**Thickness of a film with (110) faces required for a target work function in TiAl2Ag (P4/mmm)**

The question is which thickness of a film with (110) faces brings the work function of TiAl2Ag (P4/mmm) to 4.36 eV, within 0.01 eV. Calculations with PBEsol in VASP answer it. The available settings are limited to 4.1, 6.1, 8.1 and 10.2 Å.

The first run, at 8.1 Å, gives 4.34 eV. Since the value is too low and a single run gives no direction, the next run is at 4.1 Å. Result: 4.11 eV. Moving the other way, to 10.2 Å, gives 4.36 eV. The target was 4.36 eV. This result is within tolerance, and the search stops here.